The aim is to find, among 13 crystals of space group P-43m that contain germanium, a crystal whose bulk modulus is within 3.0 GPa of 78.2 GPa. Each candidate is calculated in turn with PBEsol in the unnamed code. From earlier calculations, the candidates have the following formation energies.

```
candidate	formation energy (eV/atom)
Pt4Si5Ge3	-0.4266
Pt4Si3Ge5	-0.3869
Ti4PdPt3Ge4	-0.8393
Ti4Pd3PtGe4	-0.7237
Si3Ge5	0.0129
Hf4PdPt3Ge4	-0.9266
ZrTi3Ni4Ge4	-0.7571
Zr3TiNi4Ge4	-0.8086
Sc4Au4Ge3Sn	-0.7610
Si5Ge3	0.0124
Ti4NiPt3Ge4	-0.8464
Zr4PdPt3Ge4	-0.9819
SiGe4Sn3	0.0534
```

Previous results for crystals of space group P-43m that contain germanium link a higher formation energy mostly to a lower bulk modulus, and the choice is based on this.

For the first candidate, Zr3TiNi4Ge4, the bulk modulus is 153.4 GPa.

Being too high, the result calls for a higher formation energy. Si5Ge3, with 0.0124 eV/atom, gives 84.2 GPa.

This is too high, so a crystal with a higher formation energy follows: SiGe4Sn3 (0.0534 eV/atom), which gives 57.7 GPa.

Since the result is too low, we turn to a lower formation energy and take Si3Ge5 (0.0129 eV/atom). It gives 77.7 GPa.

This crystal matches the target of 78.2 GPa within tolerance and is the one sought, found after four runs.